### Search over share of Zn replaced by Cd for a chosen gap between filled and empty levels of ZnTe (zinc blende)

I want the share of Zn replaced by Cd that brings the gap between filled and empty levels of ZnTe (zinc blende) to 2.11 eV, within 0.01 eV, and I find it through HSE06 calculations in the unnamed plane-wave code. In this workflow I am limited to the settings 0, 3.7, 6.25 and 12.5 %.

I start at 0 %, which gives 2.15 eV. Because the first run, at the end of the range, gave a value that was too high, I could only move in one direction. I chose 6.25 % and obtained 2.09 eV. Drawing a straight line through the last two points, I expect the target at about 4.2 %. The run at 3.7 %, the nearest setting, gives 2.11 eV. The search is complete after three runs, as the result falls within the tolerance.